The question was which of 9 crystals that contain selenium came to a formation energy of −0.6589 eV/atom, within 0.0100 eV/atom. Candidates were calculated one after the other with SevenNet-0+D3(BJ) in SevenNet. Known from previous calculations, the volume per atom of the candidates was as follows.

| candidate | structure | volume per atom (Å³) |
|---|---|---|
| Cd5SeS4 | Imm2 | 25.9 |
| Sb2TeSe | P3m1 | 29.3 |
| Mo4TeSe7 | Pm | 20.7 |
| MgZn2CdTe2Se2 | Cmm2 | 27.7 |
| Ga4Te2SeS | P3m1 | 26.2 |
| HfPtSe4 | P2/m | 21.7 |
| Bi4Te4SeS | P2/m | 31.1 |
| In4Te2SeS | P3m1 | 31.6 |
| Zn4CdSe5 | I-4m2 | 23.8 |

Among crystals that contain selenium, a larger volume per atom had mostly gone with a higher formation energy in earlier results. The search was steered by this. The search began with MgZn2CdTe2Se2. Result: −0.6237 eV/atom. Above target, so the search went to Ga4Te2SeS, whose volume per atom of 26.2 Å³ is smaller. Result: −0.4402 eV/atom. Contrary to the guide, Ga4Te2SeS gave a result further from the target, which showed that the volume per atom was not all that counted. Search continued. To bring the value down toward the target, a smaller volume per atom was tried: HfPtSe4, at 21.7 Å³, which gave −0.8137 eV/atom. Fitting a straight line to the last two results pointed to a volume per atom of about 23.6 Å³. Next was Zn4CdSe5, with 23.8 Å³, the nearest available. Result: −0.6533 eV/atom. The value fell within the tolerance, so the search ended with this crystal.